**A wanted band gap among crystals that contain sulfur**

One candidate at a time, WC calculations in GPAW 26.7.0 give the band gap of 10 crystals that contain sulfur until one reaches 0.8 eV, within 0.1 eV. These calculations used structures already relaxed with r2SCAN.

Candidates with their known mean atomic mass:

| candidate | structure | mean atomic mass (u) |
|---|---|---|
| CdPb2S3 | Immm | 103.83 |
| Cd3Se2S | Cmc2_1 | 87.87 |
| AlInS3 | Cm | 47.60 |
| Mg2CdSe2S | Cmc2_1 | 58.50 |
| MgS2 | R-3m | 29.48 |
| Ga2S3 | Cc | 47.13 |
| Cd2SeS | Pmn2_1 | 83.96 |
| Zn6TeSe3S2 | P3m1 | 68.41 |
| KNiPS4 | P4_2/mnm | 36.71 |
| CuInS2 | P1 | 60.62 |

For crystals that contain sulfur, a higher mean atomic mass has mostly come with a smaller band gap in earlier results, and the choice uses this.

The first candidate is CuInS2. Its band gap comes out as 0.0 eV.

Below target, so MgS2 is chosen for its lower mean atomic mass of 29.48 u. It yields 0.9 eV.

This is the crystal that was looked for.